## Protocol: setting the density of ZrMoO6 (Pmm2) through the biaxial strain in the (100) plane

For ZrMoO6 (Pmm2), the biaxial strain in the (100) plane is to be found at which the density comes to 3.833 g/cm³ ± 0.010 g/cm³. Each setting is calculated with PET-OMAD-S in UPET 0.3.1. We can perform runs at -3, -2, -1 and 0 %, but at no other settings.

A first calculation at 0 % returns 3.799 g/cm³.

The present result is too low, and stretching a crystal usually lowers its density. This points to -2 % as the next setting. There the value comes out at 3.940 g/cm³.

With the target between the values at -2 % and 0 %, the next setting is -1 %, which lies between them. The result is 3.866 g/cm³.

The search ends without a match. Between -1 % and 0 % there is no further setting, and the target of 3.833 g/cm³ lies between their results. Neither is close enough. The nearer result belongs to -1 %, namely 3.866 g/cm³. Interpolating linearly, the target would be reached at about -0.5 %.